**Finding the biaxial strain in the (010) plane that gives CrSb2 (Pnn2) a chosen maximum atomic spin moment**

We want the maximum atomic spin moment of CrSb2 (Pnn2) to come to 2.949 μB, within 0.010 μB, and ask which biaxial strain in the (010) plane achieves this. The answer comes from LDA calculations in CP2K. The atomic positions and cell shapes come from an earlier relaxation with PBE. The choice is restricted to -3, -1.5, 0, +1.5 and +3 %, since these are the only settings at which a run can be made.

Our first calculation is made at +3 %. It gives 3.209 μB. An extreme setting was used first, and it produced a value above what we want. The search can only go one way from there. The next run, with +1.5 %, gives 3.143 μB. A straight line through the last two runs reaches the target at about -2.9 %. The nearest setting available is -3 %, which gives 2.956 μB. We have our answer: -3 %, giving 2.956 μB. It took three runs to get there.